**VCl3 (R-3): solving for the pressure that yields a given density of states near the Fermi level**

We want to find the pressure at which VCl3 (R-3) has a density of states near the Fermi level of 0.879 states/eV per atom, give or take 0.010 states/eV per atom. The runs use LDA in GPAW 26.7.0. Before these calculations, the crystal structures had been relaxed with PBE+D3(BJ). Calculations are possible at 0, 2, 4 and 6 GPa, and at no other settings.

The first run, at 0 GPa, gives 0.979 states/eV per atom. With the first run at the end of the range already too high, every remaining candidate lies on one side. The workflow picks 2 GPa and obtains 0.875 states/eV per atom.

This is within the tolerance of the target, so the search stops here. For exactly 0.879 states/eV per atom, interpolation between the runs gives a setting of roughly 1.92 GPa.